The question for CdFe4PbB4 (Cmmm) is at which pressure its density reaches 9.002 g/cm³, within 0.050 g/cm³. We answer it with PBE calculations in VASP 6.6.1. The choice is restricted to the settings we can actually run, which are 0, 4, 8 and 16 GPa.

We start at 0 GPa and get 8.702 g/cm³. So far the result is too low. We know that pressure raises the density, so that points to 4 GPa as the next setting. It gives 8.975 g/cm³. The search ends here after two runs: 4 GPa gives 8.975 g/cm³, within tolerance of the target of 9.002 g/cm³.